**Tuning the lattice parameter a of Co2NiRh (Pmm2) by share of Co replaced by Cu**

Target: a lattice parameter a of 2.626 Å for Co2NiRh (Pmm2), within 0.002 Å. The setting varied is share of Co replaced by Cu, and the lattice parameter a is calculated with PET-OMat-S using UPET. Runs are available only at 0, 25, 50, 75 and 100 %.

At 0 %, the starting point, the result is 2.591 Å. Too low at the extreme setting means every candidate left lies on one side of it. The next run uses 25 % and returns 2.606 Å. From the last two points, a linear estimate places the target at about 58 %. The run at 50 %, the closest setting, returns 2.612 Å. Not far enough yet. At 75 %, one step further, the result is 2.623 Å. The last step went the right way but not far enough, so 100 %, further on, is next. It gives 2.631 Å. The search ends without a match. The target of 2.626 Å lies between the results for 75 % and 100 %, two neighbouring settings, but neither is within tolerance. The closest is 75 %, with 2.623 Å. A straight line between the two results reaches the target at about 84 %.